The question is which of 14 crystals of space group P-3m1 that contain arsenic has a band gap of 1.91 eV, within 0.07 eV. I calculated the band gap with r2SCAN in the unnamed plane-wave code, one candidate at a time. For each candidate, the volume per atom is already available from earlier calculations:

```
candidate	volume per atom (Å³)
MgBe2As2	15.9
CoNiAsP	12.9
PtAs2	18.5
BaMg2As2	27.0
SrMg2As2	25.0
SrCd2As2	25.9
Ac2AsH2Br	23.2
Ti3AsO2	11.9
BaCd2As2	27.7
Mg3As2	21.2
CoNiAs2	13.8
SrCa2As2	30.6
GaIn2SbAs2	23.3
LaAl2As2	22.7
```

What helps here is that, in earlier results for crystals of space group P-3m1 that contain arsenic, a larger volume per atom has mostly come with a larger band gap. So the volume per atom can guide which one to check. I started with MgBe2As2, which gives 0.86 eV. Since the result is below the target, I picked a crystal with a larger volume per atom, GaIn2SbAs2 with 23.3 Å³, and got 0.00 eV. GaIn2SbAs2 went in the opposite direction to what the volume per atom suggested, so the volume per atom is only a rough guide. Since the result is below the target, I picked a crystal with a larger volume per atom, SrCa2As2 with 30.6 Å³, and got 1.91 eV. It's within the tolerance, so this is the one. Total: three runs.